# A crystal with the wanted band gap among crystals that contain magnesium

Target: a band gap of 4.34 eV, within 0.20 eV, for one of 13 crystals that contain magnesium. Calculations are done one at a time with PW91 in GPAW. The crystal structures were relaxed beforehand with PBEsol.

Listed below is the mean atomic mass of every candidate, known in advance.

```
candidate	mean atomic mass (u)
MgZnSe2 (P3m1)	62
MgS (rock salt)	28
NaMgHCl2 (P2/m)	24
MgCdO2 (R-3m)	42
Mg3PbS4 (Pm-3m)	51
MgZn2Hg (Heusler)	89
MgSiN2 (R-3m)	20
MgCu3O4 (P3m1)	35
MgCd7Te2Se2S4 (Pm)	85
MgF2 (P4_2/mnm)	21
MgSnO2 (P2_1/m)	44
Lu2MgS4 (spinel)	72
MgH2SeO5 (C2/c)	21
```

Earlier results for crystals that contain magnesium show that those with a higher mean atomic mass mostly have a smaller band gap. This guides the choice.

The first calculation, for MgCd7Te2Se2S4, gives 0.39 eV. To bring the value up, MgCdO2 is chosen (mean atomic mass 42 u, lower). Result: 1.50 eV. The result lies below the target. The next candidate therefore has a lower mean atomic mass: MgSiN2, at 20 u, which gives 4.35 eV. That matches. Search done after three runs.